We want to find the share of S replaced by Se at which SiS2 (CdI2 type) has a gap between filled and empty levels of 1.877 eV, to within 0.006 eV, using mBEEF calculations in VASP. The geometries used here come from an earlier relaxation with HSE06+D3. Calculations are available only at the following settings: 0, 2.08, 3.12 and 5.56 %.

We begin at 2.08 % and obtain 1.893 eV. Being above the target, this result calls for a second run to find the trend. At 5.56 % we obtain 1.854 eV.

From a linear estimate based on the last two runs, the target should be reached near 3.5 %. The closest setting we can use is 3.12 %, and it yields 1.877 eV. Since this agrees with 1.877 eV within the tolerance, the search is complete after three runs.